Using PBE+D3(BJ) in GPAW, we look for the strain along [1-100] under uniaxial stress that brings the density of W4SeS7 (P3m1) to 8.045 g/cm³, within 0.006 g/cm³. The set of possible runs is fixed: 0, +0.8, +1.6 and +2.4 %.

The first run, at +2.4 %, gives 8.003 g/cm³. As stretching a crystal usually lowers its density, and the result so far is too low, +1.6 % is tried next. It yields 8.045 g/cm³. That is close enough to the target of 8.045 g/cm³, and the search stops after two runs.